**The electron affinity across films with (11-20) faces and the search for a chosen value**

The question addressed here is which of 9 films with (11-20) faces has an electron affinity of 3.5 eV, within 0.1 eV. The electron affinity is calculated with r2SCAN in the unnamed plane-wave code for one candidate at a time. The geometries were not relaxed anew here, but taken from an earlier relaxation with PBEsol. The table below gives the band gap of the candidates, taken from earlier calculations.

```
candidate         crystal structure   film  band gap (eV)
In2AsN(11-20)                   R3m  3.9 Å          1.624
YScInN3(11-20)                 P3m1  6.6 Å          1.192
Ga4InAs5(11-20)                 R3m  8.1 Å          1.285
Ga4SbAsP2(11-20)                R3m  6.0 Å          0.412
SiGe2Pb(11-20)                 P3m1  4.2 Å          0.489
GaInAs2(11-20)                  R3m  6.2 Å          0.532
MgCdSeS(11-20)                 P3m1  4.2 Å          3.265
Zn4Se3S(11-20)                  R3m  7.9 Å          2.600
GaIn2As3(11-20)                P3m1  6.3 Å          0.602
```

Among films with (11-20) faces, a larger band gap has mostly gone together with a smaller electron affinity in earlier results, which provides a guide for the search.

1. The first crystal calculated is Ga4InAs5(11-20), which gives 3.9 eV.
2. The result lies above the target, so the next candidate should have a larger band gap. This is In2AsN(11-20), whose band gap is 1.624 eV, and it yields 3.8 eV.
3. The last two results, joined by a straight line, point to a band gap of about 2.641 eV. The search therefore continues with Zn4Se3S(11-20), whose band gap of 2.600 eV is the closest among those left, and obtains 3.5 eV.

It follows that this is the crystal being looked for, found after three runs.